For SiGeO4 (Cmmm), we searched for the strain along [001] under uniaxial stress yielding a mean nearest-neighbour distance of 1.8091 Å within 0.0005 Å, with each run calculated at the PBEsol level in Quantum ESPRESSO 7.5. Runs can be carried out only at -2, -1, 0, +1 and +2 %, with no intermediate settings.

Starting at -1 %, we obtain 1.8055 Å.

It is known that stretching a crystal usually moves its atoms apart. As the value reached so far is too low, the search moves to the side this points to, where 0 % gives 1.8091 Å. With this result inside the tolerance, the search stops, having taken two runs in total.